### Searching crystals of three elements for a target transverse speed of sound

Which of these 12 crystals of three elements has a transverse speed of sound of 2.662 km/s, within 0.100 km/s? I calculate the transverse speed of sound one candidate at a time, with PET-OMat-S in UPET. The mean nearest-neighbour distance of every candidate is already known from earlier calculations. I list them here.

```
candidate  structure  mean nearest-neighbour distance (Å)
Co3AuSn4        C2/m                                 2.59
KScGa8          C2/m                                 2.69
Si4Ge5Sn          Cm                                 2.44
Ru4GeP          P4mm                                 2.34
Zr5CN4          R-3m                                 2.30
Ga6SbAs5          Cm                                 2.50
Au2As2P         C2/m                                 2.39
Ga3In4N7         R3m                                 2.05
MgTiPt2       P4/mmm                                 2.75
YSc4N5          I4/m                                 2.23
W3MoN4          P3m1                                 2.01
Zr5HfN6         Pmmm                                 2.28
```

Earlier results for crystals of three elements show that those with a larger mean nearest-neighbour distance mostly have a lower transverse speed of sound. I use this to choose candidates.

I start with Zr5HfN6. Its transverse speed of sound comes out at 3.959 km/s. That is above the target. Next is Ga6SbAs5, with a larger mean nearest-neighbour distance of 2.50 Å. Result: 2.625 km/s. This crystal fits, which ends the search.